**A target elastic constant C44 among crystals of two elements**

The task: find one of 15 crystals of two elements whose elastic constant C44 is 137 GPa, within 6 GPa. We calculate candidates one by one with optB88-vdW in VASP.

For each candidate, earlier calculations provide the volume per atom. We list these values below.

| candidate | structure | volume per atom (Å³) |
|---|---|---|
| HfIr3 | Cu3Au type | 15.652 |
| AlRh | CsCl type | 13.510 |
| GeSn | zinc blende | 30.203 |
| Al2Co | antifluorite | 14.985 |
| GeTe | R3m | 28.468 |
| ScCd | CsCl type | 21.779 |
| TiAl | P4/mmm | 16.111 |
| GeO2 | rutile | 9.823 |
| Li2Te | antifluorite | 23.036 |
| CuAu3 | Cu3Au type | 16.582 |
| SiGe | zinc blende | 21.861 |
| Ta3In | P4/mmm | 18.972 |
| TiCu3 | Cu3Au type | 13.474 |
| TiN | rock salt | 9.563 |
| HfB | rock salt | 14.137 |

Earlier data on crystals of two elements show a trend. Those with a larger volume per atom mostly have a lower elastic constant C44. We let this trend guide the search. First we calculate ScCd. We get 57 GPa. Too low. TiCu3 has a smaller volume per atom, 13.474 Å³. Its result is 51 GPa. The rule of thumb fails for TiCu3. Its value moves the wrong way. The volume per atom explains only part of the trend. The search continues. We need a higher value, so we move to a smaller volume per atom. TiN has 9.563 Å³ and gives 165 GPa. The linear estimate gives a volume per atom of about 10.524 Å³. Of the crystals left, GeO2 lies nearest, at 9.823 Å³. We get 133 GPa. This crystal fits the target of 137 GPa. We end the search here.